We looked among 10 films that contain gallium for one whose electron affinity came to 4.104 eV, within 0.020 eV, calculating one candidate after another with LDA in VASP 6.6.1. Earlier calculations had already given the band gap of each candidate, as listed below.

```
candidate,crystal structure,film,band gap (eV)
Sc3Ga2N5(100),C2/m,3.5 Å,0.3
GaBSbAs(11-20),R3m,3.8 Å,1.1
GaAlN2(11-20),P3m1,4.7 Å,1.6
GaAl3As4(010),Cm,4.0 Å,1.9
Ga2InAs3(100),Imm2,4.1 Å,1.4
RbGaF4(100),I-4m2,3.7 Å,4.5
GaAlAs2(010),Cm,7.9 Å,1.5
Ga3AsP2(11-20),P3m1,7.7 Å,1.0
Ga3AlAs4(010),Cm,9.9 Å,1.2
Ga4SbAsP2(11-20),–,"8 Å, As at the surface",0.9
```

The choice of candidates drew on a pattern seen earlier in films that contain gallium: where the band gap was larger, the electron affinity was mostly smaller.

Ga3AsP2(11-20) was calculated first. Its electron affinity came to 4.404 eV. With the result too high, the next pick was GaAl3As4(010), whose band gap was larger at 1.9 eV. It gave 3.981 eV. A straight line through the last two results put the target at a band gap of about 1.6 eV. Of the remaining candidates, GaAlN2(11-20) came nearest, with 1.6 eV, and it gave 4.093 eV. The match was close enough to 4.104 eV, and the search among the crystals ended with this one.